We ask at which share of V replaced by Nb the volume per atom of V3Ga (Pm-3n) reaches 17.3 Å³, within 0.2 Å³. We answer this with PBE calculations in GPAW. Calculations are available only at 0, 16.7, 50 and 100 %.

We start at 0 %. This gives 13.8 Å³. At the edge of the available range, the first setting gives a value below the target. The search is thus restricted to one side. Setting 16.7 % is tried next and yields 14.4 Å³.

A linear estimate places the target near 97 %. The closest available setting is 100 %. The run gives 17.3 Å³. The search is complete after three runs, as this result lies within the tolerance.